## Screening crystals of two elements for a target longitudinal speed of sound

Among 9 crystals of two elements, the one with a longitudinal speed of sound of 3.5 km/s, within 0.1 km/s, was sought by calculating one candidate after another with PET-OMAD-S in UPET 0.3.1. Earlier calculations give the volume per atom of every candidate, and these values are collected in the following table.

| candidate | volume per atom (Å³) |
|---|---|
| Bi4Se3 (R-3m) | 29.554 |
| YBi (rock salt) | 30.312 |
| SrCl2 (fluorite) | 27.466 |
| Cu2Pt (cubic Laves) | 12.406 |
| TiO (NiAs type) | 9.307 |
| In6Se7 (P2_1/m) | 25.301 |
| Al2Mo (CdI2 type) | 14.899 |
| Si7Ge5 (P3m1) | 21.026 |
| GeSn (zinc blende) | 28.514 |

The choice of candidates was guided by a trend seen earlier for crystals of two elements: where the volume per atom is larger, the longitudinal speed of sound is mostly lower.

1. Starting with Si7Ge5, the calculation yields 6.2 km/s.
2. To bring the value down, the search moves to a larger volume per atom and takes YBi (30.312 Å³), which gives 3.5 km/s.

This is the crystal that was sought, and the search ends here.